## Which biaxial strain in the (0001) plane gives TiSn3TeS7 (R3m) the wanted in-plane stress

The goal is the biaxial strain in the (0001) plane that brings the in-plane stress of TiSn3TeS7 (R3m) to -1.088 GPa, with a tolerance of 0.100 GPa. The runs use PBE in VASP. The search is limited to the settings -1.5, -0.75, +0.75 and +1.5 %.

The search begins at +1.5 %, with a result of 0.918 GPa. The current result is too high, and more stretching needs more tensile stress. The next run therefore uses +0.75 % and yields 0.478 GPa.

A straight line through the last two runs reaches the target at about -1.92 %. The nearest available setting is -1.5 %, which gives -1.030 GPa. This lies within the tolerance of the target, so the search ends here.